At which biaxial strain in the (100) plane does the band gap of AlGaO3 (Cm) come to 5.56 eV, within 0.01 eV? This was determined from PBE0@PBE calculations in GPAW. The structures used were not relaxed with the present method but had been relaxed earlier with PBEsol. The available settings are limited to 0, +1, +2 and +3 %.

A first calculation was made at 0 %, giving 5.71 eV.

The first run was made at an extreme of the available settings, and its result was too high. Only settings on one side therefore remain, so +1 % was tried next. This gave 5.63 eV.

A linear estimate from the last two runs puts the target at about +1.9 %. The closest setting available, +2 %, was used and gives 5.56 eV.

The target of 5.56 eV is thus met within tolerance, and the search stops here.